Our task is to find the pressure that brings the volume per atom of Rb2SeI3Cl3 (R3m) to 27.557 Å³, within 0.400 Å³. Each trial is a calculation with PBEsol, run in VASP. Runs can only be made at 0, 2, 4 and 6 GPa.

A first calculation at 2 GPa gives 30.952 Å³. Here the result is too high. Since pressure lowers the volume per atom, we can tell where to look rather than guess. The next run uses 6 GPa, and it yields 27.488 Å³. This meets the target of 27.557 Å³ within the tolerance. The search took two runs. If we interpolate between the runs, 27.557 Å³ is reached exactly at roughly 5.92 GPa.